## Adjusting number of layers to reach a target minimum direct gap for AlCl3 (C2/m)

Search over number of layers for AlCl3 (C2/m): the minimum direct gap should come to 5.543 eV within 0.010 eV. Calculations: LDA, GPAW. All geometries come from a prior relaxation with r2SCAN+D3(BJ). The available settings are 1, 2, 3 and 4 layers, and no runs can be made at other values.

The first run, at 2 layers, gives 5.384 eV. Too low. One run does not show which way to go, so a second run is made at 4 layers: 5.284 eV. That went the wrong way. Trying 1 layer instead gives 5.542 eV. That is near enough to 5.543 eV, so the search ends after three runs.